There are 10 crystals that contain sulfur to choose from. The aim is an effective electron mass of 0.509 mₑ, within 0.020 mₑ. Candidates are calculated one after the other with LDA in SIESTA. All structures had already been relaxed with rev-vdW-DF2. This is a different method from the one used for the values.

Earlier calculations give the minimum direct gap of each candidate. The table lists them.

| candidate | structure | minimum direct gap (eV) |
|---|---|---|
| Ge2Sn2Se3S | Pm | 0.823 |
| Ge4TeSe2S | Pm | 0.617 |
| WMoTe2SeS | P3m1 | 0.890 |
| Zr2SeS3 | P3m1 | 0.873 |
| Ge3SnSe2S2 | Pm | 0.951 |
| Sb4Te3S3 | Cm | 0.551 |
| As4Te3S3 | Cm | 0.491 |
| HfSn2Se4S2 | P3m1 | 0.860 |
| Ge4Se3S | Pm | 0.749 |
| MoS3 | Pnma | 0.862 |

Within crystals that contain sulfur, crystals with a larger minimum direct gap mostly show a larger effective electron mass. This comes from earlier results. It guides which candidate we try.

First, As4Te3S3 is calculated. Its effective electron mass is 0.153 mₑ. The value lies below the target. So the next candidate should have a larger minimum direct gap. We take Ge4Se3S, whose minimum direct gap is 0.749 eV. The result is 0.227 mₑ. Since the result is too low, the next candidate has a larger minimum direct gap. It is WMoTe2SeS, whose minimum direct gap is 0.890 eV. The calculation gives 0.509 mₑ. The value meets the target of 0.509 mₑ. The search ends with this crystal.